The question is at which pressure the volume per atom of LiInO (P4/mmm) reaches 12.16 Å³, within 0.07 Å³. Calculations with PBEsol in Quantum ESPRESSO answer it. Only the settings 0, 2.5, 5, 7.5 and 10 GPa are available for runs.

At 0 GPa, the first run gives 13.18 Å³. The current value is too high. It is known that pressure lowers the volume per atom. The next setting is chosen on that basis. The run uses 5 GPa. It gives 12.42 Å³. By a straight line through the last two points, the target lies near 6.7 GPa. 7.5 GPa is the nearest setting available. It yields 12.12 Å³. The tolerance is met. The search concludes with three runs in total.